I looked for a crystal with a lattice parameter a of 4.0116 Å, within 0.0300 Å, among 11 crystals of space group P3m1, working through them one at a time with r2SCAN+rVV10+SOC in the unnamed code. The table below lists the mean atomic mass of each candidate, which was already known.

\begin{tabular}{lr}
\hline
candidate & mean atomic mass (u) \\
\hline
InGe2SbS5 & 60 \\
GeBi2Sb2Te7 & 136 \\
Ga3InS4 & 57 \\
Si2Sn3C3 & 56 \\
Cd2TeSe & 108 \\
Si2Ge3Sn3 & 79 \\
Si3Sn & 51 \\
In2GeSb2Te7 & 120 \\
Si6GeSn & 45 \\
Ga3InSe4 & 80 \\
Si3Ge & 39 \\
\hline
\end{tabular}

For crystals of space group P3m1, earlier results show the mean atomic mass and lattice parameter a mostly rise together: where the mean atomic mass is higher, the lattice parameter a is mostly larger as well. That guided the choice.

1. For Si6GeSn, the first one I calculated, the result was 3.9358 Å.
2. That is too low, so next I took a crystal with a higher mean atomic mass: Si3Sn, whose mean atomic mass is 51 u. It gave 4.0155 Å.

That makes this crystal the one being looked for, and the search stops here.